This study identifies, by calculation, the share of Se replaced by Te required for the mean nearest-neighbour distance of MgSe (rock salt) to equal 2.96 Å within 0.01 Å. All runs use PBEsol as implemented in the unnamed code. The settings considered here are limited to 0, 25, 50, 75 and 100 %.

The search begins at 75 %, where the value is 2.90 Å. With the result too low and only one point available, the trend cannot be inferred, so we also calculate at 25 %, obtaining 2.79 Å. The last step went the wrong way, so 100 %, on the other side, is tried next, returning 2.95 Å. Agreement with 2.96 Å is thus achieved within the tolerance, concluding the search after three runs.

The table below collects every run reported here, in the sequence in which it was performed.

```
share replaced (%)  mean nearest-neighbour distance (Å)
75                                                 2.90
25                                                 2.79
100                                                2.95
```